Target: a mean nearest-neighbour distance of 2.8842 Å (tolerance 0.0020 Å) for InAg3 (Cu3Au type), to be reached by adjusting the biaxial strain in the (001) plane. Method PBEsol, code VASP. No settings other than -1.5, -1, -0.5 and 0 % can be run.

The search begins at 0 %, which gives 2.9273 Å. Because stretching a crystal usually moves its atoms apart, a value that is too high calls for a move toward −0.5 %. That run gives 2.9127 Å.

A straight line through the last two runs reaches the target at about −1.48 %. The nearest available setting is −1.5 %, which gives 2.8834 Å. With 2.8834 Å at −1.5 %, the target is met after three runs.